**Finding a crystal with a wanted electron affinity among films that contain oxygen**

This search goes through 11 films that contain oxygen to find one with an electron affinity of 5.783 eV, within 0.200 eV. The electron affinity is calculated with PBE+D3 in SIESTA 5.4.2, one candidate at a time.

Here is the band gap of every candidate, taken from earlier calculations:

| candidate | crystal structure | film | band gap (eV) |
|---|---|---|---|
| La2O3(0001) | P-3m1 | 18.1 Å | 4.0 |
| LaSbO4(001) | Pbcn | 7.7 Å | 1.8 |
| In2O3(0001) | R-3c | 7.3 Å | 1.6 |
| ZnSnO3(100) | C2/m | 6.3 Å | 0.5 |
| SiO2(0001) | P3_121 | 9.1 Å | 3.7 |
| MgPbO2(100) | P4/nmm | 6.4 Å | 1.3 |
| CdO(110) | zinc blende | 9.0 Å | 0.6 |
| SnO2(100) | – | 11 Å, O at the surface | 0.8 |
| SiGeO4(100) | Cmmm | 9.2 Å | 2.0 |
| MgO(001) | rock salt | 4.2 Å | 3.7 |
| GeO2(0001) | P3_221 | 9.5 Å | 3.1 |

Earlier results for films that contain oxygen show that those with a larger band gap mostly have a smaller electron affinity. We can use this to guide the choice.

As a first try, CdO(110) gives 4.976 eV. That falls short, so the next candidate is ZnSnO3(100), with a smaller band gap of 0.5 eV. Its result is 5.655 eV. This is the crystal we were looking for, so the search is finished.